## Search over shear strain between [11-20] and [0001] for a given mean nearest-neighbour distance of Sc4AlN5 (R-3m)

The aim of this series of runs is to find the shear strain between [11-20] and [0001] at which the mean nearest-neighbour distance of Sc4AlN5 (R-3m) reaches 2.17 Å, within 0.01 Å. Each run is a PBEsol calculation in VASP. Runs can be carried out at 0, +1.8, +3.6 and +5.4 % and at no other settings.

A first calculation at 0 % returns 2.19 Å.

The search began at one end of the settings, where the result turned out too high. Only one direction was left open after that, and the following run, at +3.6 %, gave 2.15 Å.

Drawing a straight line through the two most recent results puts the target at about +1.8 %. The closest setting that can be used is +1.8 %, which gives 2.17 Å.

This meets the target of 2.17 Å within the tolerance, and the search stopped after three runs in total.